Problem: 10 crystals that contain palladium are candidates for a transverse speed of sound of 2.69 km/s, within 0.04 km/s. We calculate them one by one with PET-OMat-S in UPET. Known beforehand is the mean atomic mass of every candidate:

| candidate | structure | mean atomic mass (u) |
|---|---|---|
| CoNiPd2Pt2 | P4mm | 120.1 |
| CuAgPdSn | Pmmm | 99.1 |
| NiCuPdSn | Pmm2 | 86.8 |
| Ni3PdSi2Ge2 | Pm | 60.5 |
| Cu3Au4PdSn4 | C2/m | 130.0 |
| LaPd2Pt3 | Cmmm | 156.2 |
| CoPdSi4 | P4/mmm | 46.3 |
| FeCo3Ni3Pd | P4mm | 64.4 |
| ZrHfPd2Sn2 | P-4m2 | 120.0 |
| Pd2SiGe | P2_1/c | 78.4 |

For crystals that contain palladium, earlier results show that those with a higher mean atomic mass mostly have a lower transverse speed of sound, so the choice follows mean atomic mass.

Candidate 1 is NiCuPdSn, which gives 1.92 km/s.

Too low, so the next pick has a lower mean atomic mass: CoPdSi4, 46.3 u, giving 2.83 km/s.

A linear estimate places the target at about 52.5 u in mean atomic mass. Of the remaining crystals, Ni3PdSi2Ge2 (60.5 u) is nearest. Result: 2.69 km/s.

This is the one looked for. It agrees with 2.69 km/s within the tolerance.